Searching among crystals of two elements for a set value of maximum zone-centre phonon frequency without LO shift

The goal is to find, among 13 crystals of two elements, a crystal with a maximum zone-centre phonon frequency without LO shift of 204 cm⁻¹. A deviation of 30 cm⁻¹ is accepted. The maximum zone-centre phonon frequency without LO shift of each candidate is computed separately with r2SCAN+rVV10 in the unnamed code.

Earlier calculations give the volume per atom for every candidate. The following table lists them.

| candidate | structure | volume per atom (Å³) |
|---|---|---|
| HfSe2 | CdI2 type | 25.22 |
| V2O5 | P2_1/m | 11.14 |
| Ga2Se3 | Pnma | 25.85 |
| CaF2 | fluorite | 13.25 |
| As2Se3 | C2/m | 24.15 |
| NbTe2 | R3m | 27.12 |
| Al2O3 | C2/m | 9.33 |
| PdBi2 | I4/mmm | 24.58 |
| InTe | R3m | 35.77 |
| ScAg | CsCl type | 19.68 |
| TiN | rock salt | 9.43 |
| NbSe2 | CdI2 type | 22.02 |
| Fe2Ni | antifluorite | 13.53 |

Among crystals of two elements, a larger volume per atom mostly goes with a lower maximum zone-centre phonon frequency without LO shift. The search uses this rule to choose the next candidate.

1. The calculation for NbTe2 comes first. It yields 237 cm⁻¹.
2. The target is lower than this result. A candidate with a larger volume per atom is therefore chosen. InTe, at 35.77 Å³, gives 206 cm⁻¹.

This crystal fulfils the target of 204 cm⁻¹. The search is complete.